We search for the biaxial strain in the (0001) plane that brings the mean nearest-neighbour distance of YBe2N2Cl (P-6m2) to 2.0245 Å within 0.0020 Å, using PET-OMat-S in UPET. The available runs cover -1.6, -0.8, 0, +0.8 and +1.6 % and no settings in between.

The search begins at 0 %, which gives 2.0130 Å.

The current result is too low, and stretching a crystal usually moves its atoms apart. The search therefore tries +0.8 % next and obtains 2.0234 Å.

This lies within the tolerance around the target of 2.0245 Å, so the search stops after two runs.